# Screening of crystals of space group I-4 that contain selenium for a given mean nearest-neighbour distance

Target: mean nearest-neighbour distance of 2.4583 Å (tolerance 0.0200 Å). Candidates: 9 crystals of space group I-4 that contain selenium. Method: PET-OMat-S+D3(BJ), UPET, one candidate per run. The candidates and their known mean atomic mass:

| candidate | mean atomic mass (u) |
|---|---|
| Zn5Te4Se | 91.63 |
| In4SeC2S | 74.29 |
| Al4SeC2S | 30.37 |
| NaIn2AgSe4 | 84.55 |
| Cu2SnPbSe4 | 96.11 |
| Ga2CdSe4 | 81.11 |
| ZnAlInSe4 | 74.72 |
| ZnCu2GeSe4 | 72.62 |
| Ga4SeC2S | 51.74 |

For crystals of space group I-4 that contain selenium, earlier results indicate that the mean nearest-neighbour distance is mostly larger where the mean atomic mass is higher. Candidates are selected accordingly.

1. The search starts with NaIn2AgSe4, which gives 2.6334 Å.
2. Too high. Next candidate with a lower mean atomic mass: ZnCu2GeSe4 (72.62 u), result 2.3969 Å.
3. Fitting a straight line to the last two points gives a mean atomic mass of about 75.72 u. ZnAlInSe4, at 74.72 u, is the nearest match left. It yields 2.4503 Å.

The result matches 2.4583 Å, so this crystal is the one sought. The search ends after three runs.